**Which of the crystals that contain indium has the wanted effective hole mass**

Question: which of 8 crystals that contain indium has an effective hole mass of 1.913 mₑ, within 0.060 mₑ? The effective hole mass is calculated with r2SCAN+D4 in VASP 6.6.1, one candidate at a time. Structures were relaxed with PBEsol before these calculations.

Band gap for each candidate, from earlier calculations:

| candidate | structure | band gap (eV) |
|---|---|---|
| Al2GaInSb4 | Pmm2 | 0.79 |
| AlGaIn2O6 | R3 | 2.88 |
| Al2In3P5 | I-4m2 | 1.67 |
| AlGaIn2S6 | R3 | 1.56 |
| InAlN2 | R3m | 1.27 |
| AlInS3 | R32 | 2.21 |
| CsInO2 | P6_3/mmc | 2.74 |
| AlInO3 | R-3c | 2.78 |

In earlier data on crystals that contain indium, candidates whose band gap is larger mostly also have an effective hole mass that is larger. The next pick relies on this. AlInS3 is calculated first. It gives 0.674 mₑ. Too low, so the search moves to a larger band gap. CsInO2 has 2.74 eV and gives 0.979 mₑ. The result is below the target. AlGaIn2O6 has a larger band gap (2.88 eV) and is tried next. It gives 1.886 mₑ. This is the one that was looked for, with the target of 1.913 mₑ met.